## Selection of a crystal by electronic permittivity from crystals of space group Cm

Which of 13 crystals of space group Cm had an electronic permittivity of 5.51, to within 0.20, was determined by calculating one candidate at a time with PBEsol in VASP.

The following table gives the minimum direct gap of the candidates, as found in earlier calculations.

| candidate | minimum direct gap (eV) |
|---|---|
| YAl3N4 | 2.99 |
| Be3CdTe4 | 1.78 |
| Y2SiGeO7 | 4.45 |
| Y2HfTiO7 | 4.33 |
| Sc3InO6 | 3.64 |
| CaMg3Se4 | 2.39 |
| CsPTeH2O3 | 2.67 |
| Sc2SiSnO7 | 4.06 |
| YScC3N6 | 2.23 |
| BeCu2SiSeS3 | 1.31 |
| ScAl2GaN4 | 3.25 |
| ScGaB2N4 | 2.05 |
| Al2GaAs2P | 1.49 |

Among crystals of space group Cm, a larger minimum direct gap had mostly gone with a lower electronic permittivity in earlier results, and the candidates were chosen accordingly.

The first candidate, Sc2SiSnO7, gave an electronic permittivity of 3.77.

Since the value was below the target, the search moved to a smaller minimum direct gap with ScAl2GaN4, at 3.25 eV, which gave 5.58.

This was the crystal that had been looked for, and the search ended.